**InFeAgPd (F-43m): the pressure that gives a chosen mean nearest-neighbour distance**

This search looks for the pressure that gives InFeAgPd (F-43m) a mean nearest-neighbour distance of 2.741 Å, within 0.002 Å. All runs use CHGNet 0.3.0 in the chgnet package. Calculations can be done for 0, 2, 4 and 8 GPa and for no other settings.

The first run is at 0 GPa. It gives 2.792 Å. Current value: too high. Since pressure usually brings the atoms closer together, the search moves toward 2 GPa. The run at 2 GPa gives 2.778 Å. A straight line through the last two runs reaches the target at about 7.3 GPa. The nearest available setting is 8 GPa. It gives 2.742 Å. This is close enough. The search is complete after three runs.

Here are the runs, in the order in which they were done.

| pressure (GPa) | mean nearest-neighbour distance (Å) |
|---|---|
| 0 | 2.792 |
| 2 | 2.778 |
| 8 | 2.742 |